The question for this entry: at which thickness of a film with (11-20) faces does the ionisation energy of Al2O3 (R3m) reach 6.730 eV, within 0.002 eV? We answer it with PBEsol calculations in VASP. Calculations can be done at 4.5, 6, 7.6 and 9.1 Å, and at no other setting.

A first calculation at 4.5 Å yields 6.433 eV. With the first run at an end of the range and its value too low, there is just one side left to search. Next in line is 7.6 Å, giving 6.730 eV. That is within the tolerance, so the search ends here.